Using VASP with r2SCAN+D3(BJ), we change the biaxial strain in the (0001) plane for ZrSnSe4 (P-3m1) until its density lies within 0.010 g/cm³ of 5.504 g/cm³. Calculations are limited to the settings -2, -1, 0, +1 and +2 %.

Starting point: 0 %, giving 5.619 g/cm³. The current result is too high. Because stretching a crystal usually lowers its density, the step goes to +2 %. It gives 5.470 g/cm³. With the target bracketed by 0 % and +2 %, the next setting is +1 %, which gives 5.543 g/cm³. The search ends without a match. +1 % and +2 % are adjacent settings whose results bracket 5.504 g/cm³, but neither is within the tolerance. Closest: +2 %, giving 5.470 g/cm³. A straight line between the two reaches the target near +1.5 %.